## Matching a wanted maximum zone-centre phonon frequency without LO shift within a set of crystals that contain tungsten

Which of 11 crystals that contain tungsten has a maximum zone-centre phonon frequency without LO shift of 910 cm⁻¹, within 9 cm⁻¹? The maximum zone-centre phonon frequency without LO shift is calculated for one candidate at a time, with MACE-MPA-0 in MACE.

The mean nearest-neighbour distance of every candidate is known from earlier calculations. We list them below.

| candidate | mean nearest-neighbour distance (Å) |
|---|---|
| In2W2PC (Amm2) | 2.425 |
| PtWSe2S2 (Imm2) | 2.434 |
| NiIrW2 (Pmm2) | 2.683 |
| Ti2W3Si4 (C2/m) | 2.589 |
| NbAl5AgW2 (Fmm2) | 2.621 |
| ReW3 (P4_2/mmc) | 2.587 |
| WMoSi4 (I4_1/amd) | 2.610 |
| WMoO5 (I4mm) | 1.892 |
| WMo3 (C2/m) | 2.732 |
| Cr3W4 (C2/m) | 2.610 |
| TaWC2 (P4/mmm) | 2.205 |

Among crystals that contain tungsten, a larger mean nearest-neighbour distance mostly goes with a lower maximum zone-centre phonon frequency without LO shift. This follows from earlier results and guides the search.

First, Cr3W4 is calculated. The result is 263 cm⁻¹. Too low. A crystal with a smaller mean nearest-neighbour distance is next. WMoO5 has 1.892 Å and gives 908 cm⁻¹. This crystal is the one we looked for. The search ends here.